The aim is to identify which of 12 crystals of space group I-4m2 has a volume per atom of 22.465 Å³, within 0.400 Å³. The volume per atom is calculated for one candidate at a time, using PET-MAD-S 1.6 in UPET. For all candidates, the mean atomic mass is available in advance. The values are as follows.

```
candidate   mean atomic mass (u)
MgScTe2I                      90
Mg2ZnTe3                      83
Mg5TeSe4                      57
In3As2N                       85
Zn2CdSeS2                     64
Al5In2As7                     64
MgGaCd                        69
Al2InN3                       35
AlIn2Sb2As                    96
GeBi2Te4                     143
In5SbAs2P2                    91
Al8Sb4As3P                    60
```

Previous calculations on crystals of space group I-4m2 show a tendency for the volume per atom to be larger when the mean atomic mass is higher. This tendency informs the choice of the next candidate.

The first calculation is carried out for MgGaCd and yields a volume per atom of 23.225 Å³.

Since the result exceeds the target, the next candidate should have a lower mean atomic mass. Zn2CdSeS2, at 64 u, is selected and yields 22.452 Å³.

The value agrees with the target of 22.465 Å³ within the tolerance, so this crystal is the one being looked for.